### Strain along [001] under uniaxial stress as a control on the uniaxial stress of FeCo2Pt (Cm)

We ask at which strain along [001] under uniaxial stress the uniaxial stress of FeCo2Pt (Cm) reaches 1.51 GPa, within 0.30 GPa, and answer this with calculations using EAM in LAMMPS 22 Jul 2025. We restrict the runs to -1.5, -0.75, +0.75 and +1.5 %, and no intermediate settings are computed.

Starting at +1.5 %, we find 3.30 GPa. The current result is too high, and more stretching needs more tensile stress. The next run therefore uses +0.75 % and yields 1.65 GPa. This is within the tolerance of the target value, so the search ends.